## A wanted density and where to find it among crystals that contain molybdenum

Among 11 crystals that contain molybdenum, we look for one whose density equals 6.79 g/cm³ to within 0.10 g/cm³. The density is calculated with r2SCAN+rVV10 in the unnamed plane-wave code, one candidate after another.

For each candidate the mean atomic mass is already known, as the following table shows.

```
candidate           mean atomic mass (u)
Mo4Te5S3 (Cm)                      93.17
In8MoSe6S (P3m1)                   95.02
MoSi2 (Cmcm)                       50.71
ZrMoS4 (P-6m2)                     52.57
ZrMoSe4 (P-6m2)                    83.84
Pt2Mo2Te7Se (Pm)                  129.52
Nb2WMoSe6S2 (Pmm2)                 83.63
Sr2MgMoO6 (I4/m)                   39.15
WMoTe4 (C2/m)                     131.70
ZnMoO4 (C2/c)                      37.55
ZrMoTe4 (P-6m2)                   116.26
```

For crystals that contain molybdenum, earlier results suggest that the mean atomic mass and the density tend to rise together: a higher mean atomic mass mostly comes with a higher density. This helps us choose among the candidates.

For the first candidate, WMoTe4, the density comes to 8.51 g/cm³. As the last result is too high, we pick ZrMoSe4, whose mean atomic mass of 83.84 u is lower, and find 6.06 g/cm³. A straight line through the last two results puts the target at a mean atomic mass of about 98.10 u. Of the crystals left, In8MoSe6S comes nearest, with 95.02 u, and it gives 5.65 g/cm³. Contrary to the rule of thumb, In8MoSe6S took us further from the target, which shows that the mean atomic mass does not decide everything. The search goes on. To raise the result, a candidate with a higher mean atomic mass is selected: Pt2Mo2Te7Se (129.52 u), giving 8.34 g/cm³. By a linear estimate from the last two results, the target should lie at a mean atomic mass of about 109.64 u. The candidate left that comes nearest is ZrMoTe4, with 116.26 u, and its result is 6.83 g/cm³. The result lies close enough to the target of 6.79 g/cm³, and this crystal is therefore the one sought.